# Searching among crystals of space group Ima2 for a given density

We search 11 crystals of space group Ima2 for a density of 4.6 g/cm³, allowing a deviation of 0.2 g/cm³. The calculations, one candidate at a time, use r2SCAN in the unnamed code.

We can use the mean atomic mass, which is already known for all candidates, and which the table below lists.

```
candidate	mean atomic mass (u)
Ca2In2O5	43
HfPbN2	103
Ca2Ga2O5	33
Sr2In2O5	54
HfTaSi	129
InSbTeSe	111
ZnCd3SeS3	72
Ga2SbP	73
ZrTaSi	100
AlCuSn	70
Ba2In2O5	65
```

Among crystals of space group Ima2, earlier results show that the density is mostly higher when the mean atomic mass is higher, which gives us a sensible order in which to test the candidates.

We start with AlCuSn, whose density comes out as 6.7 g/cm³. Because the value is above the target, we look for a lower mean atomic mass and take Ca2In2O5 (43 u). Its result is 5.1 g/cm³. A straight line through the last two results puts the target at a mean atomic mass of about 35 u. Nearest remaining: Ca2Ga2O5 (33 u), which gives 4.6 g/cm³. This is the crystal we wanted, found after three runs.